Finding the volume per atom at which P (diamond) reaches a target pressure

For P (diamond), we look for the volume per atom that gives a pressure of -2.7 GPa within 1.0 GPa. Each run is a calculation with PBEsol in VASP. Each run must use one of the following settings: 11.729, 17.072, 17.984, 19.548 and 20.952 Å³.

At 17.072 Å³, the calculation yields 8.3 GPa. It is known that a smaller volume means a higher pressure. With the present value too high, the search therefore continues with 17.984 Å³, and the result is 4.9 GPa. According to a straight line through the last two points, the target lies at roughly 20.02 Å³. At 19.548 Å³, the nearest available setting, the value is 0.1 GPa. The last two runs suggest, by a linear estimate, a setting of about 20.46 Å³. The closest one available is 20.952 Å³, and it yields -3.2 GPa. This agrees with the target of -2.7 GPa within the tolerance, which concludes the search after four runs.